## Finding the share of In replaced by Al at which In6As5P (Cm) has the required lattice parameter a

Calculations with PBE in the unnamed code serve to determine the share of In replaced by Al at which In6As5P (Cm) reaches a lattice parameter a of 7.0141 Å, within 0.0200 Å. Calculations can be carried out only at the following settings: 0, 33.3, 66.7, 83.3 and 100 %.

At 66.7 %, the first run gives 7.1518 Å. Too high so far. With only one run the direction is unknown, so 33.3 % is tried next and gives 7.3266 Å.

A straight line through the last two runs reaches the target at about 93 %. The nearest available setting is 100 %, which gives 6.9686 Å. Between 66.7 % and 100 % the target is crossed, so a run at 83.3 % follows, giving 7.0522 Å. Between the neighbouring settings 83.3 % and 100 % lies the target of 7.0141 Å, but neither result is within the tolerance. The nearest result belongs to 83.3 %, at 7.0522 Å. Interpolating linearly between the two gives about 91 % as the point where the target would be reached.